Which biaxial strain in the (0001) plane gives Hf5NbN6 (P-3m1) a strain normal to the plane of -0.8 %, within 0.1 %? This is found by calculation, with r2SCAN in VASP 6.6.1. The available settings are -1, -0.5, +0.5 and +1 %, and no others.

First run at +0.5 %: the result is -0.4 %. The value so far is too high. Since a crystal that is stretched in a plane usually gets thinner across it, the next setting is +1 %, on the side this points to. It gives -0.8 %. That is within the tolerance, so the search ends here.